A density target and a screen of crystals of space group P4/nmm that contain germanium

The question is which of 13 crystals of space group P4/nmm that contain germanium has a density of 5.9 g/cm³, within 0.3 g/cm³. The density is calculated with PBEsol in the unnamed code, one candidate at a time.

The table lists the known mean atomic mass for each candidate.

| candidate | mean atomic mass (u) |
|---|---|
| Pd2PtIrGe2 | 124.23 |
| HfGeTe | 126.24 |
| VSiGe | 50.55 |
| TaRuGe | 118.22 |
| YTiGe | 69.80 |
| MnInGe | 80.80 |
| NiIrGe | 107.85 |
| LiAlGe | 35.52 |
| BaMgGe | 78.09 |
| LaMnGe | 88.83 |
| LaAlGe | 79.51 |
| TiRuGe | 73.86 |
| GeTe | 100.11 |

Among crystals of space group P4/nmm that contain germanium, a higher mean atomic mass mostly goes with a higher density, at least in earlier results. That is a useful guide here.

A first run on Pd2PtIrGe2 yields 13.3 g/cm³.

Since the result is above the target, I picked YTiGe, with a lower mean atomic mass of 69.80 u, and got 5.7 g/cm³.

It falls within the tolerance, so the crystal has been found.